The task is to bring the minimum direct gap of TiPbI3Cl3 (single layer) to 1.23 eV, within 0.01 eV, by changing the biaxial strain in its plane. Each run is a PBEsol calculation in VASP 6.6.1. Only a fixed set of settings can be used. These are -1.6, -0.8, 0, +0.8 and +1.6 %.

We begin with -0.8 % and obtain 1.27 eV. The result is too high, and one run cannot tell us which way to move. At 0 % we get 1.31 eV. A straight line through the last two runs reaches the target at about -1.60 %. The nearest available setting is -1.6 %. It gives 1.23 eV. It is within the tolerance. So three runs were enough to reach the target.